I wanted to know at which biaxial strain in the (001) plane the bulk modulus of Zn2SeS (P-4m2) would come to 69 GPa, within 1 GPa. This was worked out with PBEsol calculations in Quantum ESPRESSO. Runs were possible only at the settings 0, +1.5, +3 and +4.5 %, so the calculations were limited to these values.

A first run was made at 0 %. It gave 72 GPa. Since the first run had been at the end of the available settings and its value was too high, the remaining candidates all lay on one side. Running +1.5 % next gave 69 GPa. At +1.5 % the value was 69 GPa, which met the target. The search took two runs.